This section reports on a search among 12 crystals that contain aluminium for one with a shear modulus of 157.6 GPa, with a tolerance of 4.0 GPa. Each candidate is calculated in turn with PET-OMAD-S in UPET. For each candidate, the formation energy has been determined in earlier calculations. These values are as follows.

| candidate | formation energy (eV/atom) |
|---|---|
| Al2Ga2InSb5 (Cm) | -0.105 |
| NbAlRu2 (P4/mmm) | -0.567 |
| Sc6AlN7 (R-3m) | -1.970 |
| Ga3AlN4 (P3m1) | -0.828 |
| YScAlN3 (Cc) | -1.635 |
| AlWN2 (P3m1) | -0.769 |
| AlGa3P4 (P3m1) | -0.437 |
| Li2AlPd (F-43m) | -0.509 |
| MgZrAl4N6 (Cm) | -1.408 |
| Al6In (C2/m) | 0.076 |
| AlGaIn5BP8 (Pm) | -0.169 |
| Al8Cu3Pt (C222) | -0.311 |

Earlier results for crystals that contain aluminium show that those with a higher formation energy mostly have a lower shear modulus, and this guides the choice of candidates.

The search started from Al8Cu3Pt, for which the calculated shear modulus is 31.9 GPa.

The last result is too low, so a crystal with a lower formation energy was taken next: Sc6AlN7, with a formation energy of -1.970 eV/atom. It gave 155.3 GPa.

This identifies the crystal sought, and no further candidates need to be examined.